**Target uniaxial stress for GaAlAs2 (P-4m2): search over strain along [100] under uniaxial stress**

Calculations with GFN1-xTB in tblite are used to determine the strain along [100] under uniaxial stress at which the uniaxial stress of GaAlAs2 (P-4m2) equals 1.159 GPa, within 0.200 GPa. Runs can be performed at -3, -1.5, +1.5 and +3 %, and at no other setting.

A first calculation at -3 % gives -2.663 GPa. It is known that more stretching needs more tensile stress. As the value was too low, the search moved to +1.5 %, and the result was 1.097 GPa. This meets the target within the tolerance. In total, two runs were needed.